At which biaxial strain in the (001) plane does the band gap of HfTi2GeO8 (Pmm2) reach 3.264 eV, within 0.030 eV? r2SCAN+rVV10 calculations in the unnamed plane-wave code answer this. The set of possible settings consists of -3, -2, -1 and 0 % and nothing in between.

A first run at 0 % returns 2.817 eV. The first run uses the extreme setting and gives a value that is too low. Only settings on one side remain, so the search moves to -2 %, which gives 3.265 eV. We accept this result, since it falls within the tolerance around the target 3.264 eV. The search ends after two runs.